**Searching among crystals of four elements for a chosen band gap**

Which of 14 crystals of four elements has a band gap of 1.90 eV, within 0.20 eV? The band gap is calculated with MS2 in GPAW, one candidate at a time. All structures entered the calculations already relaxed, the relaxation having been done with PBEsol. For each candidate, the mean atomic mass is available in advance, as shown here.

| candidate | structure | mean atomic mass (u) |
|---|---|---|
| Cd10TeSe8S | Cm | 96 |
| Ta2NbWGe8 | Pmmm | 102 |
| Cs2CdPbI6 | Fm-3m | 135 |
| Al2Cu2SeS3 | C2 | 45 |
| Ca2TaGaO6 | I4/m | 43 |
| CaW2PbS6 | P4/mmm | 81 |
| CsLiMoO4 | F-43m | 43 |
| Cu2Ag2Au3Sn2 | P3m1 | 130 |
| Ba2TiPbO6 | Fm-3m | 63 |
| FeCoPdPt | Pmmm | 104 |
| Ba2Hf2P3I3 | P-6m2 | 111 |
| VIn2PO8 | Amm2 | 37 |
| In2SiGeO7 | Cm | 40 |
| HfCoIr2Si4 | Pm | 92 |

In crystals of four elements, as earlier calculations show, a higher mean atomic mass mostly coincides with a smaller band gap. The search takes this tendency as its guide. The search starts with CaW2PbS6, which gives 0.00 eV. The result falls short of the target, and the search turns to a lower mean atomic mass. The choice is Ca2TaGaO6, at 43 u, which yields 4.60 eV. A linear estimate from the last two results gives a mean atomic mass of about 65 u. Ba2TiPbO6 is nearest among those left. Its mean atomic mass is 63 u, and it gives 1.96 eV. With this value close to 1.90 eV, the search has found its crystal after three runs.